Which of 13 films with (11-20) faces had an ionisation energy of 5.488 eV, within 0.070 eV? To find out, we calculated the ionisation energy of one candidate at a time, using RPBE in GPAW 26.7.0. All structures had been relaxed with PBEsol before we ran the calculations described here.

Earlier calculations had given us the band gap for each candidate. The table below lists them.

| candidate | crystal structure | film | band gap (eV) |
|---|---|---|---|
| MgCd2O3(11-20) | P3m1 | 3.4 Å | 1.839 |
| B2SbAs(11-20) | R3m | 8.9 Å | 0.354 |
| In2SbAs(11-20) | P3m1 | 8.9 Å | 1.048 |
| CdZnS2(11-20) | P3m1 | 7.9 Å | 2.340 |
| GaInSbP(11-20) | R3m | 8.4 Å | 0.939 |
| K4ZnAs2(11-20) | R-3m | 14.2 Å | 0.477 |
| Hg2SeS(11-20) | P3m1 | 6.4 Å | 1.302 |
| SnGeSiC(11-20) | P3m1 | 3.7 Å | 0.791 |
| Al2Ga4BiSbP4(11-20) | – | 8 Å, Bi at the surface | 0.905 |
| Cu2AsBr(11-20) | P3m1 | 7.1 Å | 0.263 |
| Ga2Te3(11-20) | R-3m | 4.1 Å | 1.129 |
| Zn3Te2Se(11-20) | P3m1 | 4.2 Å | 2.784 |
| Al5Ga3B2N10(11-20) | – | 8 Å, B at the surface | 2.273 |

From earlier results we knew that, for films with (11-20) faces, the ionisation energy mostly rose with the band gap. So when we needed a higher ionisation energy, we looked at candidates with a larger band gap.

1. We began with CdZnS2(11-20) and obtained an ionisation energy of 6.096 eV.
2. This was too high, so next we chose a crystal with a smaller band gap: Hg2SeS(11-20), whose band gap is 1.302 eV. It gave 5.526 eV.

The value lay within the tolerance, so this crystal was the one, and the search was complete after two runs.